**Finding the biaxial strain in the (001) plane that gives LaPd3 (Cu3Au type) a set Fermi velocity**

For LaPd3 (Cu3Au type), the biaxial strain in the (001) plane that gives a Fermi velocity of 7.17 ×10⁵ m/s, within 0.03 ×10⁵ m/s, is sought with PBEsol calculations in the unnamed plane-wave code. The search is limited to runs at -3.6, -2.4, -1.2 and 0 %.

A first calculation at −3.6 % yields 6.98 ×10⁵ m/s. The first run used the extreme setting and gave a value that is too low, so only settings on one side remain. The next is −2.4 %, which gives 7.12 ×10⁵ m/s.

The last step went the right way but not far enough. At 0 %, further on, the result is 7.28 ×10⁵ m/s. On a straight line through the last two points, the target lies at about −1.7 %. A run at the nearest setting, −1.2 %, gives 7.26 ×10⁵ m/s. No available setting hits 7.17 ×10⁵ m/s. The results for the neighbours −2.4 % and −1.2 % bracket it without either falling within tolerance. The best is −2.4 % at 7.12 ×10⁵ m/s. Linear interpolation estimates about −2.0 %.